Calculations with PBEsol in VASP 6.6.1 are used to find at which strain along [0001] under uniaxial stress the mean nearest-neighbour distance of GeC (R-3m) equals 1.7823 Å, within 0.0007 Å. Calculations are available only at -1.2, 0, +1.2 and +2.4 %.

Starting at 0 %, the result is 1.7778 Å. The value found up to this point is too low. Stretching a crystal usually moves its atoms apart, so the search moves to +1.2 %, where the result is 1.7824 Å. Since the value is now within the tolerance, no further runs are needed. The search took two runs in all.